The aim was to find the biaxial strain in the (001) plane that brings the minimum direct gap of TiSi2O6 (C2) to 4.299 eV, within 0.008 eV. I calculated it with PBEsol in CP2K. My runs can be set up at -1.6, -0.8, 0, +0.8 and +1.6 % and nowhere else.

I started at +0.8 %, which gives 4.262 eV.

Since the result is too low and one run cannot show the direction, I ran a second calculation at −0.8 %. The result is 4.340 eV.

The linear estimate from the last two runs is about +0.04 %. I used 0 %, the nearest setting available, and it gives 4.301 eV.

That result lies close enough to the target of 4.299 eV, and the search stops after three runs.